At which pressure does the volume per atom of Si3Ge2SnN8 (Pm) reach 11.65 Å³, within 0.05 Å³? This section answers the question with r2SCAN calculations in the unnamed code. Keep in mind that the settings are fixed in advance. Only 0, 5, 10 and 15 GPa can be used.

A first calculation at 0 GPa yields 11.97 Å³. At this point the value is too high. It is known that pressure lowers the volume per atom, so the search moves to 5 GPa. The result there is 11.62 Å³. With this result close enough to 11.65 Å³, the search ends after two runs. Between the runs, an interpolation gives about 4.57 GPa as the point where the value equals 11.65 Å³ exactly.